The aim here is to find the pressure at which C (diamond) attains a volume per atom of 5.52 Å³, to within 0.01 Å³. The volume per atom is computed with non-SCC DFTB in DFTB+. It should be kept in mind that the calculations were restricted to 0, 5, 10, 15 and 20 GPa.

We begin at 20 GPa, where the calculation yields 5.47 Å³.

The current value is too low, and the physics offers a clear guide here: pressure lowers the volume per atom. Following this, the search turns to 15 GPa, where the value is 5.52 Å³. This meets the target of 5.52 Å³ within the tolerance, which concludes the search after two runs.